**Target bulk modulus among crystals that contain tungsten**

The aim is to find a crystal among 10 crystals that contain tungsten whose bulk modulus is 204.60 GPa, accurate to 6.00 GPa. Candidates are run one at a time with PBEsol in the unnamed plane-wave code.

The volume per atom of each candidate is already known from earlier calculations and is listed below.

```
candidate	volume per atom (Å³)
TaAl6W (Cmmm)	15.21
NbWO4 (I-4m2)	11.10
Ni3PtW (Cm)	12.28
Zr3WN4 (Pm-3m)	11.27
VW2CN2 (Amm2)	9.62
NbWSi4 (C2/m)	13.89
Zr2WN3 (P-3m1)	11.09
CuIr2W (P4/mmm)	13.82
TiNbAl5W (P4/mmm)	15.64
Nb3W5 (Im-3m)	16.27
```

Earlier results for crystals that contain tungsten show that those with a larger volume per atom mostly have a lower bulk modulus, which guides the choice.

The search begins with Ni3PtW, giving 275.08 GPa. The result is too high. Choosing a larger volume per atom, we take NbWSi4, whose volume per atom is 13.89 Å³, and get 206.08 GPa. The result meets the target of 204.60 GPa, so this is the crystal we wanted.